The task is to find the biaxial strain in the (0001) plane that brings the mean nearest-neighbour distance of NaTiBrN (R3m) to 2.3953 Å, within 0.0030 Å, using PBEsol in VASP. Before guessing, remember that the setting can only be -1.5, 0, +1.5 and +3 %, because those are the runs we are able to do.

At 0 %, the first calculation comes out at 2.3553 Å.
We are too low at this point. The physics helps here: stretching a crystal usually moves its atoms apart. So we move to +1.5 %, and that gives 2.3755 Å.
Drawing a straight line through these two points, the target falls at roughly +3.0 %. We go to +3 %, the closest setting we can use, and get 2.3962 Å.
Here the result is inside the tolerance, and the search is done after three runs.

All the runs just described are collected below, in the order they were carried out.

```
strain (%)  mean nearest-neighbour distance (Å)
0                                        2.3553
1.5                                      2.3755
3                                        2.3962
```